This search looked for the pressure at which NbW (CsCl type) had a density of 15.100 g/cm³, within 0.040 g/cm³. All runs used LDA in GPAW. Only the settings 0, 4, 8 and 16 GPa were accessible to the calculations.

We started at 0 GPa, which gave 14.289 g/cm³. The next setting followed from physics: pressure raises the density. As the value was too low, we ran 8 GPa, which gave 14.709 g/cm³. The last two runs, joined by a straight line, pointed to about 15.4 GPa. The next run was therefore made at 16 GPa, the nearest available setting, and gave 15.097 g/cm³. With this result inside the tolerance, the search was complete after three runs.